**Finding the thickness of a hydrogen-capped film with (110) faces at which Ge (diamond) reaches a wanted minimum direct gap**

Using VASP 6.6.1 with PBEsol, we search for the thickness of a hydrogen-capped film with (110) faces at which the minimum direct gap of Ge (diamond) equals 2.1 eV, allowing 0.1 eV. Runs can be performed at 4, 6, 8 and 10 Å, but not at any intermediate setting.

We start at 8 Å, which gives 1.2 eV. This is too low, and one run does not show which way to go, so we try 4 Å, which gives 2.1 eV. The result falls within the tolerance, and no further runs are needed.